### Selection by Fermi velocity from crystals that contain aluminium

I ask which of 9 crystals that contain aluminium has a Fermi velocity of 4.101 ×10⁵ m/s, within 0.300 ×10⁵ m/s, and calculate the Fermi velocity for one candidate at a time with optB86b-vdW in VASP. The structures used here had been relaxed beforehand with PBEsol, not with the method of the calculations themselves. The mean atomic mass of each candidate is already known and is listed below.

```
candidate              mean atomic mass (u)
Al2CuAg (Pmmm)                        56.34
TiAlRu2 (P4/mmm)                      69.25
AlW (Cmcm)                           105.41
AlNi (CsCl type)                      42.84
AlCoCu (half-Heusler)                 49.82
Al2Pt (antifluorite)                  83.01
TiAl (C2/m)                           37.42
CrAlCo2 (Heusler)                     49.21
MnAl2Fe (P4/mmm)                      41.19
```

I choose candidates with the help of earlier results for crystals that contain aluminium: in these, the mean atomic mass and the Fermi velocity mostly rise together, so a higher mean atomic mass points to a higher Fermi velocity.

A first calculation, for CrAlCo2, gives a Fermi velocity of 1.244 ×10⁵ m/s. The result stays under the target, so the next candidate should have a higher mean atomic mass. For TiAlRu2, with 69.25 u, I get 3.905 ×10⁵ m/s. So this is the crystal the search was meant to find.